There are 12 crystals of space group P2_1/c to choose from. The aim is a band gap of 2.14 eV, within 0.10 eV. Candidates are calculated one after the other with PBE in GPAW 26.7.0. The crystal structures had been relaxed beforehand with a different method, PBEsol.

The following table gives one known value per candidate, the mean atomic mass.

| candidate | mean atomic mass (u) |
|---|---|
| NbNO | 41.0 |
| SnSe2O6 | 41.4 |
| TiSe2O6 | 33.5 |
| Ni2P2O7 | 26.5 |
| CsHSO4 | 32.9 |
| IrWO4 | 73.3 |
| MgPdTe4 | 106.9 |
| RuOsP4 | 69.2 |
| SnSiO4 | 35.1 |
| CoCuTe4 | 105.5 |
| WSe3 | 105.2 |
| CrInBr3 | 81.3 |

We use a rule from earlier results for crystals of space group P2_1/c. In these crystals, the band gap mostly falls as the mean atomic mass rises. So a higher mean atomic mass points to a smaller band gap. We start with IrWO4. The calculation gives 0.00 eV. The result is too low. The search moves to a lower mean atomic mass. The next candidate is SnSiO4, at 35.1 u. It yields 2.16 eV. The result lies within the tolerance. So this is the crystal sought.